The goal is a density of 4.65 g/cm³, to within 0.06 g/cm³, among 9 crystals of space group Cm that contain arsenic. Candidates are calculated one after another with PBE in GPAW. The mean atomic mass of each candidate is already known:

| candidate | mean atomic mass (u) |
|---|---|
| Al4In2As3P3 | 55 |
| Al7Ga2As6P3 | 48 |
| Al2In4Sb3As3 | 92 |
| AlGa4As5 | 68 |
| Al2GaIn2As5 | 73 |
| Al2AsP | 40 |
| Al3Ga3SbAs5 | 66 |
| AlGa2InSbAs3 | 78 |
| Ga4Sb3As | 90 |

Earlier results for crystals of space group Cm that contain arsenic show that those with a higher mean atomic mass mostly have a higher density. This guides the choice of candidates. AlGa2InSbAs3 comes first and gives 4.90 g/cm³. Since that is too high, Al2GaIn2As5, with a lower mean atomic mass of 73 u, is next. Result: 4.69 g/cm³. This crystal is the one sought, and the search ends here.